Below, the pressure is varied for ZnH6C2 (P2_1/c) until its change in volume per atom lies within 0.50 % of -16.65 %. The calculations were done in the unnamed plane-wave code with rVV10. Results can be looked up for the settings 1, 2, 3 and 4 GPa, but not for any intermediate setting.

Starting at 1 GPa, we obtain -8.15 %. The first run was made at an extreme setting, and the result was above the target. Only one side of the range is left to try. With 3 GPa the value is -16.32 %. That is close enough to the target of -16.65 %, and the search ends after two runs.